Calculations with PBE+rVV10L in VASP 6.6.1 are used to find the strain along [0001] under uniaxial stress at which AlBAsN (R3m) attains a mean nearest-neighbour distance of 1.7965 Å, to within 0.0006 Å. Calculations are available only at the settings -3, -2, -1 and 0 %.

At 0 %, the initial run gives 1.8003 Å.

The value obtained so far is too high. Since stretching a crystal usually moves its atoms apart, the next run uses -2 %, which gives 1.7926 Å.

A linear estimate from the last two results places the target near -1.0 %. The closest setting available, -1 %, yields 1.7964 Å.

The result therefore matches the target of 1.7965 Å within the tolerance, and no further runs are needed.